Among 9 crystals of space group P3m1, the aim is to find one whose effective electron mass equals 0.342 mₑ to within 0.010 mₑ. Candidates are calculated one after another with GLLB-SC in GPAW. The crystal structures used in these calculations had previously been relaxed with PBE.

Earlier calculations give the band gap of each candidate, listed in the following table.

```
candidate   band gap (eV)
Cd3HgS4              1.43
SiGePb2C4            0.46
CaZnCdTe3            1.52
Al5BN6               5.99
Al5GaN6              5.23
Al5InN6              2.58
MgZn2Hg3S6           1.15
Zn2CdHg3S6           0.95
MgZn5O6              2.63
```

Among crystals of space group P3m1, a larger band gap mostly goes with a larger effective electron mass, according to earlier results. The search makes use of this.

The first candidate is MgZn2Hg3S6, with an effective electron mass of 0.132 mₑ.

Because the result is too low, Al5GaN6 is calculated next. Its band gap of 5.23 eV is larger, and it yields 0.315 mₑ.

A straight line through the last two results places the target at a band gap of about 5.83 eV. Of the remaining candidates, Al5BN6 comes closest with 5.99 eV, and it gives 0.348 mₑ.

The crystal therefore meets the requirement, and no further candidate is examined.